Calculations with r2SCAN, run in VASP 6.6.1, were set up to find the pressure at which the lattice parameter c of GeSn2Pb3 (P3m1) reached 11.4343 Å, give or take 0.0200 Å. Only a fixed set of settings was available for the simulations: 0, 2, 4 and 6 GPa.

The first run, at 0 GPa, gave 11.6227 Å. With the current value too high, the search drew on a basic fact: pressure usually shortens the lattice parameters. Following it, the next run was made at 2 GPa and gave 11.4480 Å. This matched 11.4343 Å closely enough, and the search was complete.